The task is to find the thickness of a film with (001) faces at which Ir (fcc) has a work function of 5.65 eV, to within 0.01 eV. The calculations use PBEsol in Quantum ESPRESSO 7.5. The calculations can be set up for the following settings and no others: 3.8, 7.7, 11.5 and 15.3 Å.

At 3.8 Å, the first calculation yields 5.83 eV.

The first result, taken at an end of the range, was too high. This leaves only one direction open. Running with 7.7 Å gives 5.69 eV.

Still on the same side of the target, we go on to 11.5 Å. This gives 5.68 eV.

The direction was right, the step too short. Going further to 15.3 Å gives 5.65 eV.

This falls within the tolerance. The search is complete after four runs.